Search among 13 crystals of space group P4/m that contain oxygen for an elastic constant C12 of 96 GPa, within 1 GPa. Each candidate is calculated separately with MACE-MPA-0, using MACE 0.3.16. Previous calculations provide the mean nearest-neighbour distance of all candidates. They are collected in the following table.

| candidate | mean nearest-neighbour distance (Å) |
|---|---|
| Li2TaAsO6 | 1.98 |
| Sr2HfSnO6 | 2.19 |
| Sr2HfNbO6 | 2.19 |
| TaNbAg2O6 | 2.12 |
| Li2TaNbO6 | 2.07 |
| Sr2ZrNbO6 | 2.18 |
| Sr2ZrSnO6 | 2.20 |
| Sr2ZrHfO6 | 2.20 |
| Li2VBiO6 | 2.02 |
| Sr2ZrPbO6 | 2.23 |
| Li2TaSbO6 | 2.07 |
| Sr2HfPbO6 | 2.20 |
| Li2ZrWO6 | 2.05 |

Among crystals of space group P4/m that contain oxygen, a larger mean nearest-neighbour distance has mostly gone with a lower elastic constant C12 in earlier results. The search uses this as a guide.

We start with TaNbAg2O6. The result is 116 GPa. Since the value exceeds the target, we move to a larger mean nearest-neighbour distance and take Sr2ZrPbO6, whose mean nearest-neighbour distance is 2.23 Å. The result is 85 GPa. To raise the result, Sr2HfSnO6 is taken next, with a smaller mean nearest-neighbour distance of 2.19 Å. It gives 87 GPa. Since the value is below the target, we move to a smaller mean nearest-neighbour distance and take Sr2ZrNbO6, whose mean nearest-neighbour distance is 2.18 Å. The result is 96 GPa. This crystal meets the target 96 GPa within the tolerance, so it is the one sought. The search ends after four runs.